## Finding the share of Se replaced by S at which InSe (single layer) reaches a target mean nearest-neighbour distance

The mean nearest-neighbour distance of InSe (single layer) depends on the share of Se replaced by S. Using r2SCAN in GPAW, we search for the setting that brings it to 2.560 Å, within 0.006 Å. Only the settings 0, 25, 50, 75 and 100 % can be used in the calculations.

Starting at 100 %, the value comes out as 2.525 Å. An extreme setting was tried first. Its result falls short of the target, which leaves settings on one side only. Next: 75 %, with 2.542 Å. A linear estimate from the last two runs places the target near 49 %. We therefore run at 50 %, the closest setting available, and obtain 2.558 Å. With this value the target of 2.560 Å is met within the tolerance, and the search is finished.